### Finding a crystal with a wanted density among crystals that contain cobalt

The question is which of 13 crystals that contain cobalt reaches a density of 11.895 g/cm³, with a tolerance of 0.300 g/cm³. EAM calculations in LAMMPS 22 Jul 2025 test one candidate at a time.

The mean atomic mass of each candidate is already known:

```
candidate     structure  mean atomic mass (u)
Ta4CoNi            I422                140.24
CoNiPt2          I4/mmm                126.95
CoCu2Pt            P4mm                 95.28
Fe6Co2NiPt3        Amm2                 91.41
Fe3Co8Pd           P2/m                 62.12
CoCuAu2Pd2           Pm                121.54
FeCoPd             Imm2                 73.73
Fe3CoNi6Pt2          Pm                 80.73
CoNi3        Cu3Au type                 58.75
Fe6CoPt5         P4/mmm                114.12
Al2CoNi            P2_1                 42.90
Fe2CoPd             R3m                 69.26
Co3Ni             P-6m2                 58.87
```

The choice rests on earlier results for crystals that contain cobalt, in which a higher mean atomic mass mostly comes with a higher density.

The first candidate is CoCu2Pt, and its density comes out as 13.036 g/cm³. The result is too high. Next is Fe3CoNi6Pt2, whose mean atomic mass is lower at 80.73 u, and it gives 11.775 g/cm³. This crystal is the one that was looked for, so the search ends here.